## Search over thickness of a film with (10-10) faces for a target band gap of ZnS (wurtzite)

Using VASP with PBE, we change the thickness of a film with (10-10) faces for ZnS (wurtzite) until its band gap lies within 0.01 eV of 2.36 eV. You can run the calculation at 6.7, 10, 13.3 and 16.7 Å, but at no other setting.

Starting point: 16.7 Å, giving 2.15 eV.

An extreme setting was tried first. Its result falls short of the target, which leaves settings on one side only. Next: 13.3 Å, with 2.18 eV.

The step was in the right direction but fell short. Continuing to 10 Å gives 2.24 eV.

The value moved toward the target without reaching it. Going further, to 6.7 Å, gives 2.35 eV.

The result is close enough to 2.36 eV, and the search ends here.

The following table gives every run described above, listed in the order of execution.

```
thickness (Å)  band gap (eV)
16.7                    2.15
13.3                    2.18
10                      2.24
6.7                     2.35
```